**Selecting one of the crystals of the Cu3Au type that contain ruthenium by its bulk modulus**

The search covered 11 crystals of the Cu3Au type that contain ruthenium, and the aim was a bulk modulus of 311.01 GPa, within 2.00 GPa. The bulk modulus was obtained for each candidate in turn with PBEsol in VASP 6.6.1. Values of the formation energy, known for each candidate from earlier work, are given in the table below.

| candidate | formation energy (eV/atom) |
|---|---|
| TaRu3 | -0.1735 |
| Pt3Ru | 0.0619 |
| Ru3Ge | 0.2251 |
| CuRu3 | 0.3919 |
| PdRu3 | 0.2298 |
| IrRu3 | 0.0219 |
| Rh3Ru | 0.0354 |
| PtRu3 | 0.0557 |
| Ru3Sb | 0.2927 |
| FeRu3 | 0.1346 |
| VRu3 | -0.0730 |

Previous results had indicated that, among crystals of the Cu3Au type that contain ruthenium, a higher formation energy usually meant a lower bulk modulus, and candidates were chosen with this in view.

The search began with IrRu3, which gave 358.66 GPa. The result exceeded the target, and a candidate with a higher formation energy was chosen, Ru3Sb at 0.2927 eV/atom. This gave 258.15 GPa. A linear estimate from the last two results placed the target near a formation energy of 0.1503 eV/atom. The closest remaining candidate was FeRu3, with 0.1346 eV/atom, which gave 296.25 GPa. A straight line through the last two results put the target at a formation energy of about 0.0734 eV/atom. Of the candidates left, Pt3Ru came nearest, at 0.0619 eV/atom, and it gave 303.38 GPa. By a linear estimate through the last two results, the target lay at a formation energy of about -0.0159 eV/atom. Of those not yet calculated, Rh3Ru, at 0.0354 eV/atom, came closest. It gave 309.89 GPa. With this, the crystal in question had been found, and the search concluded.